Objective: a volume per atom of 22.02 Å³ ± 0.09 Å³ for Al2SeS (P-6m2), reached by adjusting the pressure. Method: SevenNet-l3i5+D3(BJ), run in SevenNet. Calculations are restricted to the settings 0, 1, 2 and 4 GPa.

The first run, at 0 GPa, gives 22.74 Å³. The result so far is too high, and pressure lowers the volume per atom. On that basis the search continues with 2 GPa, which returns 21.59 Å³. By a linear estimate the target lies at about 1.3 GPa. The nearest setting, 1 GPa, is run next and gives 22.04 Å³. The search ends here, since the result is close enough to the target. Total: three runs.